Here I looked for the strain along [100] under uniaxial stress that gives In5SbP4 (I-4m2) a mean nearest-neighbour distance of 2.611 Å, allowing a deviation of 0.001 Å. All runs used GFN1-xTB in tblite 0.8.0. Keep in mind that we can only run the calculations at -2, -1, 0, +1 and +2 %, so the answer has to be one of those settings.

A first run at 0 % gives 2.607 Å.

The current result is too low, and stretching a crystal usually moves its atoms apart. Putting those two together, the next setting to try was +2 %. It gave 2.611 Å.

That is close enough to 2.611 Å, so no further runs were needed.